Which of 12 films with (11-20) faces has a surface energy of 1.94 J/m², within 0.05 J/m²? The surface energy is calculated with EAM in LAMMPS for one candidate at a time. Previously calculated mean nearest-neighbour distances of the candidates are as follows.

| candidate | crystal structure | film | mean nearest-neighbour distance (Å) |
|---|---|---|---|
| FeCoPt(11-20) | P3m1 | 4.0 Å | 2.490 |
| CoNiPt(11-20) | P3m1 | 6.5 Å | 2.496 |
| AuPd(11-20) | R-3m | 5.7 Å | 2.682 |
| CoPd(11-20) | R-3m | 4.0 Å | 2.524 |
| MgPb3(11-20) | P-6m2 | 7.0 Å | 3.263 |
| NiAg(11-20) | WC type | 5.5 Å | 2.525 |
| Al3Cu4(11-20) | R-3m | 5.4 Å | 2.525 |
| CoAg(11-20) | R-3m | 6.8 Å | 2.567 |
| AlCu2Ag2(11-20) | R3m | 4.2 Å | 2.606 |
| Al2NiCuPt(11-20) | P3m1 | 4.1 Å | 2.544 |
| CoCuAg(11-20) | P3m1 | 5.3 Å | 2.498 |
| Ni2Cu5(11-20) | R-3m | 6.3 Å | 2.495 |

Earlier results for films with (11-20) faces show that those with a larger mean nearest-neighbour distance mostly have a lower surface energy. This guides the choice of candidates.

First candidate: NiAg(11-20). Its surface energy is 1.21 J/m².

Below target. FeCoPt(11-20), whose mean nearest-neighbour distance is smaller at 2.490 Å, gives 2.61 J/m².

Too high. Next is CoPd(11-20), with the larger mean nearest-neighbour distance of 2.524 Å, giving 1.97 J/m².

This crystal satisfies the search for 1.94 J/m². Total: three runs.